We sought the biaxial strain in the (0001) plane at which the minimum direct gap of GaIn3O6 (R3) reaches 1.386 eV, within 0.008 eV, using PBEsol calculations in Quantum ESPRESSO 7.5. The accessible settings are restricted to -1.5, -0.75, 0, +0.75 and +1.5 %.

The starting point was 0 %, which gave 1.487 eV.

The result exceeded the target. A second run at −0.75 % was needed to see which way to move, and it gave 1.522 eV.

A linear estimate from the last two runs places the target near +2.16 %. We used the nearest available setting, +1.5 %, and obtained 1.387 eV.

This meets the tolerance. In total, the search required three runs.

All runs are collected in the following table in chronological order.

```
strain (%)  minimum direct gap (eV)
0                             1.487
−0.75                         1.522
1.5                           1.387
```